Which of 12 crystals that contain germanium has a bulk modulus of 57.8 GPa within 6.0 GPa is determined by PBEsol calculations in the unnamed code, one candidate at a time.

Each candidate's volume per atom, as obtained in earlier calculations, is given in the table.

| candidate | volume per atom (Å³) |
|---|---|
| Mg2Ge2As3P (C2) | 23.89 |
| Si2GeSnO8 (P2/m) | 9.26 |
| Si8GeSn (P1) | 21.46 |
| SrMgGe (P-6m2) | 27.46 |
| HfGeN2 (R3m) | 13.04 |
| Cr3Ge2 (P-6m2) | 13.48 |
| Mg3ZnGe2O8 (R-3m) | 10.16 |
| MgGa2GeN4 (I-4) | 11.54 |
| Ba2ZrGeO6 (Amm2) | 13.54 |
| TiNiGe2 (Pmn2_1) | 14.31 |
| SiGe (R-3m) | 21.28 |
| BaLi2GeSe4 (I-42m) | 24.91 |

Among crystals that contain germanium, a larger volume per atom has mostly gone with a lower bulk modulus in earlier results. The search uses this as a guide.

The search begins with MgGa2GeN4, at 173.6 GPa. The value is above the target. A candidate with a larger volume per atom, SiGe at 21.28 Å³, gives 81.2 GPa. A straight line through the last two results puts the target at a volume per atom of about 23.75 Å³. Of those left, Mg2Ge2As3P comes nearest (23.89 Å³) and gives 59.4 GPa. This is within tolerance of the target, 57.8 GPa, so this crystal is the one sought. The search took three runs.